## Picking a crystal with a set minimum optical phonon frequency from crystals that contain arsenic

The question is which of 16 crystals that contain arsenic has a minimum optical phonon frequency of 166.35 cm⁻¹, within 4.00 cm⁻¹. The minimum optical phonon frequency is calculated with PET-OMat-S in UPET, one candidate at a time. The table below lists the bulk modulus of each candidate, as known from earlier calculations.

```
candidate    structure  bulk modulus (GPa)
AlGa2As2N           Cm                  81
In2SbAs           P3m1                  42
InAs          wurtzite                  47
Ga5As4P            I-4                  63
In4As2PN         P-42m                  61
MnAlFeAs          P2_1                 117
Al4As3P           Amm2                  71
Cs3SbAsBr9        P3m1                   9
In5As3P2            Cm                  52
GaAs         NiAs type                  74
In4B4Sb5As3       Pmm2                  59
Al2Ga6AsP7        P3m1                  76
Ga2In2Bi3As       Pmm2                  35
Al4Sb2AsP           P1                  60
Al6AsN5           P31m                 155
AlGa3SbAs3        P3m1                  53
```

For crystals that contain arsenic, earlier results suggest that a higher bulk modulus usually comes with a higher minimum optical phonon frequency, so the choice follows that trend.

First up is Ga5As4P, which gives 86.36 cm⁻¹. With the last result too low, MnAlFeAs follows (bulk modulus 117 GPa, which is higher), and it gives 113.32 cm⁻¹. The value falls short, so the choice falls on Al6AsN5, which has a higher bulk modulus of 155 GPa. It gives 167.37 cm⁻¹. With that, the search is over, since this crystal meets the target within tolerance.